**Finding the pressure that gives KTaO3 (cubic perovskite) a chosen maximum zone-centre phonon frequency without LO shift**

We seek the pressure at which KTaO3 (cubic perovskite) has a maximum zone-centre phonon frequency without LO shift of 531 cm⁻¹, to within 3 cm⁻¹. The answer comes from PET-OMAD-S calculations run in UPET. Calculations are available only at 0, 2, 4 and 6 GPa.

The first setting tried is 6 GPa. It gives 568 cm⁻¹.
The first run used an extreme setting, and its value was too high. Only settings on one side therefore remain. The next run uses 2 GPa. It gives 540 cm⁻¹.
Drawing a straight line through the two latest points places the target near 0.7 GPa. The run is made at 0 GPa, the nearest available setting, and gives 525 cm⁻¹.
A linear interpolation between the results for 0 GPa and 2 GPa reaches the target of 531 cm⁻¹ at about 0.8 GPa. That point lies between two available settings. Neither of them meets the tolerance. The closest result is 525 cm⁻¹, for 0 GPa.